**CsF (rock salt): matching a target volume per atom by adjusting the pressure**

Using UPET with PET-OMAD-S, we search for the pressure at which CsF (rock salt) has a volume per atom of 24.2 Å³, to within 0.1 Å³. Runs can be done at 0, 1, 2 and 3 GPa, but not at any setting in between or beyond.

A first calculation at 0 GPa yields 26.3 Å³.

So far the value is too high. Since pressure lowers the volume per atom, the next setting to try is 2 GPa, which gives 24.6 Å³.

The change helped, just not enough, so we push on to 3 GPa. The result there is 23.9 Å³.

No setting hits the target. The target of 24.2 Å³ lies between the results for 2 GPa and 3 GPa, which are neighbouring settings, but neither is close enough. The nearest is 3 GPa with 23.9 Å³. A straight line between the two results reaches the target at about 2.6 GPa.